## Searching crystals that contain sulfur for a target elastic constant C11

We seek, among 12 crystals that contain sulfur, a crystal whose elastic constant C11 equals 115 GPa to within 2 GPa, calculating the elastic constant C11 of each candidate in turn with LAMMPS using Stillinger-Weber.

As a starting point, the volume per atom of every candidate is available from earlier calculations, and these values are given in the following table.

| candidate | structure | volume per atom (Å³) |
|---|---|---|
| Zn3TeSeS | P3m1 | 23.8 |
| Cd7Se3S4 | R3m | 26.0 |
| ZnHg2S3 | P3m1 | 23.2 |
| Zn2CdTeS2 | P3m1 | 24.1 |
| Zn4Hg2SeS5 | P3m1 | 21.8 |
| Zn2SeS | R3m | 21.4 |
| Cd3SeS2 | P3m1 | 25.8 |
| ZnCd5SeS5 | P31m | 24.4 |
| ZnHg2SeS2 | I-4m2 | 24.1 |
| Cd4Hg4TeSe4S3 | R3m | 27.5 |
| CdZnS2 | R3m | 22.2 |
| Cd6SeS5 | P-4m2 | 25.3 |

Earlier results for crystals that contain sulfur show that those with a larger volume per atom mostly have a lower elastic constant C11, and this trend guided the choice of candidates. The first calculation, for ZnCd5SeS5, returns 118 GPa. As the result exceeds the target, the search turns to a crystal with a larger volume per atom, namely Cd6SeS5 (25.3 Å³), and obtains 115 GPa. This crystal is therefore the one that was sought, and the search ended there.